A search of crystals that contain yttrium for a specified density of states near the Fermi level

Which of 10 crystals that contain yttrium has a density of states near the Fermi level of 0.64 states/eV per atom, within 0.03 states/eV per atom? We calculated the density of states near the Fermi level with r2SCAN in the unnamed plane-wave code, one candidate at a time. Values of the volume per atom from earlier calculations are collected for all candidates in the following table.

```
candidate     structure  volume per atom (Å³)
Y3Zn2Pd          P4/mmm                22.161
LiY6Ag            P-6m2                28.687
YPt2Ge2          P4/nmm                18.446
YGe3               Cmcm                20.677
YZn           CsCl type                22.672
YPdSn      half-Heusler                24.107
Y4TaN5               I4                13.686
YCr2B6             Immm                 9.088
LiYTa          P6_3/mmc                21.184
YAu           CsCl type                23.033
```

Earlier results for crystals that contain yttrium show that those with a larger volume per atom mostly have a higher density of states near the Fermi level. This trend was used to guide the choice among the candidates.

We began with YPt2Ge2, for which the density of states near the Fermi level is 0.49 states/eV per atom. With the value below the target, the search moved to YGe3, a crystal with a larger volume per atom (20.677 Å³), which gives 0.29 states/eV per atom. The value for YGe3 departs further from the target, against the expected trend, so the volume per atom evidently does not determine the outcome alone. To raise the result, we selected a crystal with a larger volume per atom: YPdSn, at 24.107 Å³. Its calculation yields 1.02 states/eV per atom. Linear estimation from the two most recent results points to a volume per atom of about 22.322 Å³. Among the remaining crystals, Y3Zn2Pd, with 22.161 Å³, is closest and gave 0.63 states/eV per atom. This agrees with the target of 0.64 states/eV per atom within the tolerance, so this crystal is the one sought, identified after four runs.